Locating a prescribed lattice parameter a within crystals of space group Fm-3m that contain chlorine

Which of 12 crystals of space group Fm-3m that contain chlorine has a lattice parameter a of 9.65 Å, within 0.04 Å? The lattice parameter a is calculated with LDA in CP2K 2026.2, one candidate at a time. Known beforehand for all candidates is the mean atomic mass, given here:

<table>
<tr><th>candidate</th><th>mean atomic mass (u)</th></tr>
<tr><td>Cs2ScTlCl6</td><td>73</td></tr>
<tr><td>Cs2AgSbCl6</td><td>71</td></tr>
<tr><td>Rb2AgSbCl6</td><td>61</td></tr>
<tr><td>Cs2SnCl6</td><td>66</td></tr>
<tr><td>Rb2ScTlCl6</td><td>63</td></tr>
<tr><td>Rb2LaAgCl6</td><td>63</td></tr>
<tr><td>Cs2LaAgCl6</td><td>73</td></tr>
<tr><td>K2LaAgCl6</td><td>54</td></tr>
<tr><td>Cs2AlInCl6</td><td>62</td></tr>
<tr><td>Cs2YAgCl6</td><td>68</td></tr>
<tr><td>Rb2SnCl6</td><td>56</td></tr>
<tr><td>K2SnCl6</td><td>46</td></tr>
</table>

The choice of the next candidate follows a trend from earlier results for crystals of space group Fm-3m that contain chlorine: where the mean atomic mass is higher, the lattice parameter a is mostly larger as well.

1. Run 1: Cs2LaAgCl6, with a lattice parameter a of 10.67 Å.
2. Above target, so the next candidate is K2SnCl6, with a lower mean atomic mass of 46 u. It gives 9.66 Å.

With this result inside the tolerance, the crystal is identified and the search is complete after two runs.